Which biaxial strain in the (010) plane gives MgCoGeO4 (Imma) the wanted mean nearest-neighbour distance

Runs with PBEsol in the unnamed plane-wave code are used to locate the biaxial strain in the (010) plane at which the mean nearest-neighbour distance of MgCoGeO4 (Imma) equals 1.931 Å, within 0.001 Å. Runs can be set up at -0.5, 0, +0.5 and +1 %. Intermediate settings are not possible.

The first calculation, at 0 %, yields 1.928 Å.

The value is too low. Stretching a crystal usually moves its atoms apart, so the search moves to +0.5 %, which gives 1.931 Å. That meets the target 1.931 Å within tolerance. Search stopped after two runs.